**Selecting from crystals that contain aluminium by effective electron mass**

The search covers 12 crystals that contain aluminium, and ends when a candidate with an effective electron mass of 0.46 mₑ, within 0.02 mₑ, is found. Each PBE calculation is done in GPAW. Structural relaxation was carried out separately, with PBEsol, before these values were calculated. Earlier calculations give the following band gap for the candidates:

```
candidate,structure,band gap (eV)
AlGaBP3,P3m1,0.904
AlGaIn2N4,Cm,0.700
Al4As3P,Pmm2,1.310
Al2GaInS6,R3,1.694
AlGaIn2SeS3,Pm,1.220
ScAlN2,P-4m2,2.123
YAlIn2N4,Pm,0.761
Li3AlGa2O6,C2/m,4.562
AlGaBi2O6,R3,2.967
YAlGa2P4,Pm,0.946
Al3Sb2As,P3m1,0.446
AlIn3O6,R3,1.821
```

In earlier results for crystals that contain aluminium, those with a larger band gap have mostly had a larger effective electron mass. This trend, which holds for crystals that contain aluminium, is used to guide the choice.

The search starts with Al2GaInS6, which gives 0.16 mₑ. As the result is too low, the search moves to a larger band gap, choosing Li3AlGa2O6 (4.562 eV). This gives 0.46 mₑ. This crystal is therefore the one that was looked for, and no further candidates need checking.